### Which of the crystals of space group Cm that contain oxygen meets a volume per atom target

Target volume per atom 8.61 Å³, tolerance 0.20 Å³, among 14 crystals of space group Cm that contain oxygen. Calculations one candidate at a time, PET-OMat-S+D3(BJ) in UPET. The mean atomic mass is already known for each candidate:

| candidate | mean atomic mass (u) |
|---|---|
| Y2VGaO7 | 37 |
| AlGaO3 | 29 |
| NaLiAlCoO4 | 22 |
| Zn2SO | 45 |
| MgZn7O8 | 38 |
| Y2VAlO7 | 33 |
| AlGa3O6 | 33 |
| Mg2Zn2SiGeO8 | 29 |
| Zr3SnO8 | 43 |
| MgZn3O4 | 36 |
| Y2VInO7 | 41 |
| Ga3InO6 | 42 |
| Ba2SrTi3O9 | 43 |
| GaInO3 | 47 |

Guide for the search: in crystals of space group Cm that contain oxygen, earlier results pair a higher mean atomic mass mostly with a larger volume per atom.

First run on Y2VGaO7: 14.56 Å³. A lower mean atomic mass should lower the result. Candidate AlGaO3 (29 u) gives 10.12 Å³. Since the value is above the target, NaLiAlCoO4 follows, with its lower mean atomic mass of 22 u. It gives 8.73 Å³. That matches the target within tolerance. The search ends with this crystal.